At which pressure does the lattice parameter c of InSe (P6_3/mmc) reach 16.53 Å, within 0.02 Å? This question is answered by calculations with PBE+D4 in CP2K. Only the settings 0, 0.5, 1, 1.5 and 2 GPa can be used in the calculations.

A first calculation is made at 0 GPa. The result is 16.80 Å.

Because the current value is too high and pressure usually shortens the lattice parameters, the setting is moved accordingly. The run at 1 GPa gives 16.52 Å. This result lies within the tolerance of the target, and the search ends here.